We have 12 films that contain oxygen and want the one whose electron affinity is 5.795 eV, within 0.200 eV. Each candidate gets its own r2SCAN calculation in VASP, one after another.

From earlier calculations we already know the band gap of each candidate, which is listed here:

\begin{tabular}{lrrr}
\hline
candidate & crystal structure & film & band gap (eV) \\
\hline
KClO3(010) & P2\_1/m & 5.6 Å & 6.2 \\
RbSrCO3F(11-20) & P-6m2 & 5.3 Å & 4.2 \\
Ba2YNbO6(110) & Fm-3m & 11.9 Å & 3.0 \\
ZnO(10-10) & wurtzite & 5.6 Å & 1.7 \\
LiBO2(010) & P2\_1/c & 8.7 Å & 6.0 \\
SnPbO3(110) & Cmcm & 12.4 Å & 2.2 \\
LiInO2(110) & I4\_1/amd & 7.7 Å & 1.8 \\
NaNO2(110) & Imm2 & 11.9 Å & 2.8 \\
V2CdO6(010) & C2/m & 7.2 Å & 3.1 \\
Al2Ga2GeO8(001) & C2/m & 15.2 Å & 2.1 \\
Al2CO(11-20) & P-6m2 & 3.5 Å & 2.6 \\
NaBiO3(11-20) & R-3 & 8.4 Å & 1.3 \\
\hline
\end{tabular}

What guides the choice is a trend in earlier results for films that contain oxygen: where the band gap is larger, the electron affinity is mostly smaller.

1. First up is Al2CO(11-20), which gives 3.128 eV.
2. The value is too low. The next choice is therefore NaBiO3(11-20), which has a smaller band gap of 1.3 eV, and its result is 5.860 eV.

So this is the crystal we were looking for.